At which biaxial strain in the (111) plane does the minimum optical phonon frequency of SiC (zinc blende) come to 804 cm⁻¹, within 3 cm⁻¹? We answered this with PBEsol calculations in Quantum ESPRESSO 7.5. Only -2, -1, +1 and +2 % are available as settings for the runs.

We started at +1 %. This gives 769 cm⁻¹. Too low. The next run, at −2 %, shows which way to go: it gives 806 cm⁻¹. The target was 804 cm⁻¹, and this result is within the tolerance. The search ended after two runs.